I looked for the biaxial strain in the (001) plane that brings the density of CaSi (Cmcm) to 2.43 g/cm³, within 0.01 g/cm³, using PET-OMAD-S in UPET 0.3.1 and trying one setting after another. Bear in mind that the calculations can be set up at -0.8, 0, +0.8 and +1.6 % and at no other settings.

To begin with I tried 0 %, which gave 2.46 g/cm³.

Since the value was too high and stretching a crystal usually lowers its density, the sensible next step was +1.6 %. It gave 2.40 g/cm³.

On a straight line through the previous two points the target falls at about +0.80 %. Taking the nearest setting, +0.8 %, gave 2.43 g/cm³.

Since this lies within the tolerance, the search was complete after three runs.

Here are all the runs I just described, in the order I made them:

| strain (%) | density (g/cm³) |
|---|---|
| 0 | 2.46 |
| 1.6 | 2.40 |
| 0.8 | 2.43 |